Sought: the biaxial strain in the (001) plane at which the density of Nd2MgCu2 (P4/mbm) reaches 6.316 g/cm³, within 0.005 g/cm³. This is answered by calculations with MACE-MPA-0 in MACE. Only the settings -2.4, -1.6, -0.8 and 0 % can be used for runs.

The first run is made at -0.8 %. Result: 6.257 g/cm³.

So far the result is too low. It is known that stretching a crystal usually lowers its density. The next setting was therefore -2.4 %, which gave 6.314 g/cm³.

This is within the tolerance of the target, and the search ends.